Using SevenNet with SevenNet-l3i5, we vary the share of Ti replaced by Hf for TiO2 (rutile) until its volume per atom comes to 12.202 Å³, within 0.100 Å³. The available runs cover 0, 25, 50, 75 and 100 % and no other settings.

Starting from 50 %, the calculation returns 11.700 Å³.

The first value is too low, and one point gives no direction. The run at 75 % returns 12.211 Å³.

With this, the target is met and the search is complete.

An interpolation between the runs puts the exact value of 12.202 Å³ at about 74.6 %.